The aim is to find, among 13 crystals that contain silicon, one with a minimum direct gap of 2.116 eV to within 0.100 eV. Each candidate was calculated in turn with PBEsol in VASP. Earlier calculations give the volume per atom of each candidate:

```
candidate              volume per atom (Å³)
HfTi2SiO8 (Pm)                        10.23
LuYSi2O7 (C2/c)                       12.78
ZnCu2SiTe4 (I-42m)                    26.04
Si4SnC5 (Cm)                          11.30
Li2HgSiTe3S (Cm)                      27.00
Zr3SiO8 (P-4m2)                       10.60
SiSn (P6_3/mmc)                       26.80
SiGe4SnN8 (Pm)                        12.72
ZrSi3O8 (Immm)                         9.13
NaSi (C2/c)                           23.01
Si2GeSnO8 (P2/m)                       9.27
HfPtSi (half-Heusler)                 18.33
InSiP (R3m)                           23.45
```

The choice is guided by earlier results for crystals that contain silicon: in these, a larger volume per atom usually comes with a smaller minimum direct gap.

The first candidate is SiSn, with a minimum direct gap of 0.265 eV. Since the value falls short, we chose HfPtSi, with a smaller volume per atom of 18.33 Å³, and obtained 2.137 eV. So this is the one, and the search is complete after two runs.